# Tuning the mean nearest-neighbour distance of W (bcc) by thickness of a film with (111) faces

We seek the thickness of a film with (111) faces that brings the mean nearest-neighbour distance of W (bcc) to 2.5988 Å, within 0.0080 Å, using LDA calculations in VASP. Given: calculations can be carried out at 4.6, 7.4, 10.1 and 12.9 Å and at no intermediate or further setting.

At 10.1 Å, the first run gives 2.5657 Å. Since the value is too low and one run cannot show the direction, the next run is at 7.4 Å. It gives 2.5599 Å. Away from the target, so the direction is reversed. Run at 12.9 Å: 2.6010 Å. This is within the tolerance, and the search ends.

Summary of runs in the sequence carried out:

| thickness (Å) | mean nearest-neighbour distance (Å) |
|---|---|
| 10.1 | 2.5657 |
| 7.4 | 2.5599 |
| 12.9 | 2.6010 |